## Screening crystals of space group Fmmm by density

Calculations in VASP with PBEsol give the density of one candidate at a time. The search covers 10 crystals of space group Fmmm. The target is 1.71 g/cm³, within 0.40 g/cm³. The mean atomic mass of each candidate is already known:

| candidate | mean atomic mass (u) |
|---|---|
| Nb | 93 |
| Ba | 137 |
| Sb | 122 |
| Se | 79 |
| Na | 23 |
| Y | 89 |
| Zr | 91 |
| Re | 186 |
| Tl | 204 |
| Bi | 209 |

We can use a trend here. Earlier results for crystals of space group Fmmm show that the density is mostly higher where the mean atomic mass is higher. This points to the next candidate.

1. For Sb, the first candidate, the calculation gives 7.80 g/cm³.
2. Too high. We move to a lower mean atomic mass and pick Se (79 u). The result is 5.21 g/cm³.
3. That is too high. So a crystal with a lower mean atomic mass comes next: Na, whose mean atomic mass is 23 u. It gives 1.05 g/cm³.

Summary of the search: three runs in total, and no crystal found. Judging by the results and the guiding rule, the wanted mean atomic mass lies between 23 u and 79 u. No untried candidate has a value in this interval. Nearest was Na, with 1.05 g/cm³.